## Finding the biaxial strain in the (010) plane at which Zr2TeS3 (Pmn2_1) reaches a target mean nearest-neighbour distance

The question is at which biaxial strain in the (010) plane the mean nearest-neighbour distance of Zr2TeS3 (Pmn2_1) reaches 2.5708 Å, within 0.0008 Å. We answer it with rev-vdW-DF2 calculations in VASP. The available runs are at -3, -2, -1 and 0 % only.

The first run, at 0 %, gives 2.5825 Å. The current value is too high, and stretching a crystal usually moves its atoms apart. So the next run uses -1 %. The result is 2.5767 Å. A linear estimate through the last two runs points to about -2.0 %. We run the nearest setting, -2 %, and obtain 2.5712 Å. This is close enough to 2.5708 Å, within the tolerance. The search ends after three runs.

All the runs so far appear below, from first to last.

| strain (%) | mean nearest-neighbour distance (Å) |
|---|---|
| 0 | 2.5825 |
| -1 | 2.5767 |
| -2 | 2.5712 |